On the pressure needed for a given lattice parameter c in TiNbSiGe (Pmmm)

To find the pressure that brings the lattice parameter c of TiNbSiGe (Pmmm) to 4.414 Å within 0.007 Å, runs with PBEsol in VASP 6.6.1 are made at several settings. Runs could be performed at 0, 2.5, 5 and 10 GPa and at no other settings.

At 0 GPa, the first run yields 4.561 Å. The value so far was too high. Since pressure usually shortens the lattice parameters, the next run moved to 2.5 GPa, which gave 4.519 Å. A straight line through the last two runs reaches the target at about 8.8 GPa. The nearest available setting is 10 GPa, which gives 4.417 Å. The result falls within the tolerance, which concluded the search.